### Screening crystals that contain copper by their density

The task is to find, among 11 crystals that contain copper, a crystal with a density of 7.6 g/cm³, give or take 0.3 g/cm³. Calculations with MACE-MPA-0, carried out in MACE, are made for one candidate after another.

The mean atomic mass is already known for every candidate, and the table below lists it.

\begin{tabular}{lrr}
\hline
candidate & structure & mean atomic mass (u) \\
\hline
CaMgCuS3 & P-6 & 37.35 \\
NiCuPt & half-Heusler & 105.77 \\
Ga3CuP2Te2 & P-4m2 & 73.73 \\
InCo3CuAg & P3m1 & 77.17 \\
SrCaCu2Se4 & P4/mmm & 71.33 \\
Mn2Cu2SbAs & P4mm & 72.27 \\
TiCu2Au & P4/mmm & 92.98 \\
Zn5CuO6 & P3m1 & 40.54 \\
CoCu2 & fluorite & 62.01 \\
Zn2CuO3 & P6\_3mc & 40.38 \\
Al4Cu & R-3m & 34.29 \\
\hline
\end{tabular}

In earlier results for crystals that contain copper, a higher mean atomic mass has mostly been accompanied by a higher density. We use this trend to decide which of the candidates to examine.

1. We start with Zn5CuO6, for which the calculation gives 5.5 g/cm³.
2. Since the value lies below the target, we turn to a crystal with a higher mean atomic mass, namely SrCaCu2Se4 with 71.33 u, and obtain 4.9 g/cm³.
3. With SrCaCu2Se4, the value moved away from the target rather than toward it. This shows that the mean atomic mass is not the only factor, and the search goes on. Because the last value is too low, the next candidate should have a higher mean atomic mass. NiCuPt, at 105.77 u, is chosen and yields 11.7 g/cm³.
4. From the last two points, a straight line reaches the target at a mean atomic mass of about 85.00 u. We therefore calculate InCo3CuAg, whose mean atomic mass of 77.17 u is closest, and obtain 9.2 g/cm³.
5. Being above the target, the result points toward a lower mean atomic mass, so we calculate Mn2Cu2SbAs (72.27 u) and find 7.4 g/cm³.

This is within the tolerance around the target of 7.6 g/cm³, so the crystal sought has been found.